# Looking through crystals that contain aluminium for a given elastic constant C11

Among 11 crystals that contain aluminium, which one reaches an elastic constant C11 of 307 GPa within 9 GPa? The elastic constant C11 is calculated for a single candidate at a time, using MACE-MPA-0 in MACE. Before starting, we gather the formation energies of the candidates from earlier calculations, as shown in the table below.

| candidate | formation energy (eV/atom) |
|---|---|
| Al4CuRu (P4/mmm) | −0.33 |
| ScAl2GaO6 (P-3m1) | −2.97 |
| Al4CdCuO8 (F-43m) | −2.49 |
| Sc4AlN5 (R-3m) | −1.78 |
| EuAl2GaAs (P3m1) | −0.43 |
| Al2NiAg (R3m) | −0.08 |
| AlPd3 (Cu3Au type) | −0.61 |
| ScAlAu (half-Heusler) | −0.59 |
| Sc2AlGa3P5N (P31m) | −0.52 |
| Al5Co2PtRu2 (P4mm) | −0.71 |
| AlGa6As3P4 (R3m) | −0.42 |

To choose the next candidate, we rely on a trend seen in earlier results for crystals that contain aluminium: a higher formation energy mostly comes with a lower elastic constant C11. The first candidate is Al2NiAg, and its elastic constant C11 comes out as 138 GPa. Too low, so we move to a lower formation energy and try Sc4AlN5 (−1.78 eV/atom). Its result is 424 GPa. That is too high, so next comes a crystal with a higher formation energy: Al5Co2PtRu2, whose formation energy is −0.71 eV/atom. It gives 300 GPa. This is the crystal we were looking for, and the search ends here.